### Identifying a candidate with the required maximum zone-centre phonon frequency without LO shift among crystals of space group P6_3/mmc that contain oxygen

Using LAMMPS 22 Jul 2025 with rigid-ion Morse, the maximum zone-centre phonon frequency without LO shift is calculated for candidates from 8 crystals of space group P6_3/mmc that contain oxygen, one at a time, until one reaches 977.82 cm⁻¹ within 10.00 cm⁻¹.

The candidates and their mean nearest-neighbour distance, as obtained in earlier calculations, are tabulated below.

| candidate | mean nearest-neighbour distance (Å) |
|---|---|
| AlCuO2 | 1.8586 |
| BaTiO3 | 2.1253 |
| SrTiO3 | 2.0799 |
| LiAlO2 | 1.8787 |
| CuScO2 | 1.9179 |
| Mg4ScAlO7 | 1.9563 |
| LiScO2 | 1.9416 |
| MgO | 2.0244 |

Earlier results for crystals of space group P6_3/mmc that contain oxygen show that those with a larger mean nearest-neighbour distance mostly have a lower maximum zone-centre phonon frequency without LO shift, and this guides the choice of candidates.

The first candidate is CuScO2, whose maximum zone-centre phonon frequency without LO shift comes out at 864.86 cm⁻¹.

Since the result is below the target, AlCuO2 is chosen next for its smaller mean nearest-neighbour distance of 1.8586 Å. Its result is 978.85 cm⁻¹.

This crystal is therefore the one being looked for.